This part of the report searches for the biaxial strain in the (001) plane that gives Cs2LiInCl6 (P4/mmm) a band gap of 0.963 eV, within 0.007 eV, based on calculations with PBEsol in GPAW 26.7.0. Only the settings -1.6, -0.8, 0, +0.8 and +1.6 % were available for the runs.

The search begins at 0 %, where the result is 0.997 eV. This value is higher than the target, and to find out which way to go a second run was made at -0.8 %, which gives 0.959 eV. This meets the target of 0.963 eV within the tolerance, which brought the search to an end.